Selecting one of the crystals of space group P3m1 by its volume per atom

We search 12 crystals of space group P3m1 for a volume per atom of 12.60 Å³ within 0.70 Å³. The volume per atom of each candidate is calculated separately with r2SCAN in GPAW 26.7.0. The candidates and their known mean atomic masses are listed below.

```
candidate,mean atomic mass (u)
Zn3HgS4,65.62
Ti3Al2Mo3C4,44.45
Ge6SnC,70.81
Cs2Ta2Se3S3,96.08
Zn3SeS2,56.54
Si5C,25.41
Si7Ge2Sn7,73.30
ScInO3,41.55
InCuAu2Bi,156.26
Al3In3P2N4,45.28
MgSnTeSe,87.40
Al3Ga3As5P,57.97
```

For crystals of space group P3m1, earlier results link the mean atomic mass to the volume per atom. Those with a higher mean atomic mass mostly have a larger volume per atom. The search makes use of this trend.

1. The search starts with Ge6SnC, which gives 21.11 Å³.
2. The value lies above the target. The next choice is ScInO3, with a lower mean atomic mass of 41.55 u. It gives 11.75 Å³.
3. A linear estimate gives a mean atomic mass of about 44.21 u. Among the remaining candidates, Ti3Al2Mo3C4 comes closest at 44.45 u. It gives 12.39 Å³.

This value is within the tolerance. The search ends with this crystal, after three runs.